The runs below search for the biaxial strain in the (010) plane that gives BaCa3O4 (C2/m) a density of 4.462 g/cm³, allowing 0.008 g/cm³ either way. They were done with rigid-ion Morse in LAMMPS. The data set contains runs for -2.25, -1.5, -0.75 and 0 %, and for no other settings.

The search starts at 0 %, where the result is 4.398 g/cm³. We know that stretching a crystal usually lowers its density. With the value so far too low, the next run is placed at -0.75 %. It gives 4.438 g/cm³. Drawing a straight line through the last two results puts the target near -1.20 %. The closest setting that can be used is -1.5 %, and it gives 4.478 g/cm³. The results for -1.5 % and -0.75 % bracket the target of 4.462 g/cm³. These are neighbouring settings, and neither gives a result inside the tolerance. The best available is -1.5 %, which gives 4.478 g/cm³. Drawing a straight line between the two results, the target would be reached at about -1.20 %.